The question is at which biaxial strain in its plane the mean nearest-neighbour distance of Bi2Te3 (single layer) equals 3.0715 Å, to within 0.0009 Å. It is answered by PBEsol calculations carried out in VASP 6.6.1. Runs are available only at the following settings: -1, -0.5, 0, +0.5 and +1 %.

At 0 %, the calculated value is 3.0801 Å.

Because stretching a crystal usually moves its atoms apart, and the value obtained so far is too high, the search moves to -0.5 %. This run gives 3.0761 Å.

A straight line through the two most recent results crosses the target at approximately -1.07 %. Calculated at -1 %: 3.0719 Å.

The search is terminated: the tolerance is satisfied after three runs.